The question: at which biaxial strain in the (001) plane does the mean nearest-neighbour distance of Cr2MoSi6 (C222) reach 2.483 Å, within 0.001 Å? We answer it with PET-OMat-S calculations in UPET. Runs are possible only at -0.5, 0, +0.5 and +1 %.

The first run is at 0 %. It gives 2.479 Å. The result lies below the target. To see which way to move, we run at -0.5 %. The value there is 2.483 Å. This is within the tolerance. The search ends after two runs.